The question to be answered is which of 13 crystals of space group P-3m1 that contain oxygen has a density of 7.01 g/cm³, within 0.10 g/cm³. The density is calculated for one candidate at a time with PET-OMat-S in UPET. Below, each candidate is listed together with its known mean atomic mass.

```
candidate   mean atomic mass (u)
Na2PtGeO4                  47.21
Mg2CdO3                    34.84
CdCu2SnO4                  52.78
W2MoO9                     50.64
Lu2SeO2                    92.18
Ce2TiO6                    47.12
K3Cr2AgO8                  32.65
Ce2O3                      65.65
Ce2SnO6                    54.99
Mg4CdCoO6                  30.38
SrLa2Sn3O9                 57.70
Ce2HfO6                    61.64
Ce2ZrO6                    51.94
```

The selection is guided by earlier results for crystals of space group P-3m1 that contain oxygen, in which a higher mean atomic mass mostly accompanies a higher density. The first candidate is CdCu2SnO4, and its density is found to be 5.80 g/cm³. Since the result falls short of the target, the next candidate should have a higher mean atomic mass. Ce2O3 is chosen (65.65 u), and 7.06 g/cm³ is obtained. This crystal meets the target within the tolerance, and no further candidates are examined after two runs.